Band gap of InF3 (R-3c) as a function of pressure

At which pressure does the band gap of InF3 (R-3c) come to 4.23 eV, within 0.01 eV? Calculations with PBEsol in FLEUR MaX-R8.1 are used to answer this. All structures had previously been relaxed with r2SCAN. No runs can be made at settings other than 0, 5, 10 and 15 GPa.

The initial run is at 0 GPa. It gives 4.15 eV. Starting from an extreme setting gave a value that is too low. That leaves settings on one side only, and the next run, with 10 GPa, gives 4.25 eV. Runs at 0 GPa and 10 GPa lie on either side of the target, so 5 GPa is tried in between, giving 4.20 eV. The target of 4.23 eV lies between the results for the neighbouring settings 5 GPa and 10 GPa. Neither result is within the tolerance, so the search ends without a match. The closest is 10 GPa at 4.25 eV, and linear interpolation places the target near 8.0 GPa.